Suppose we want the electron affinity of GeSn (Pmma) to be 3.966 eV, within 0.030 eV. At which thickness of a hydrogen-capped film with (100) faces does this happen? We find out through calculations with PBEsol, run in VASP 6.6.1. Only 4.3, 6.5, 8.6 and 10.8 Å are available as settings for the runs, and any answer must be chosen from among them.

At 6.5 Å, the starting point of the search, the result is 3.695 eV. So far the result is too low. With only one point we do not know which way the setting should move, so a second run at 4.3 Å follows, giving 3.456 eV. The direction of the last step was wrong, so we switch to the other side with a run at 8.6 Å. This yields 3.825 eV. The last step went in the right direction but not far enough, so we continue further to 10.8 Å. This gives 3.975 eV. This is close enough to 3.966 eV to count as a match, so no further runs are needed. In total we made four runs.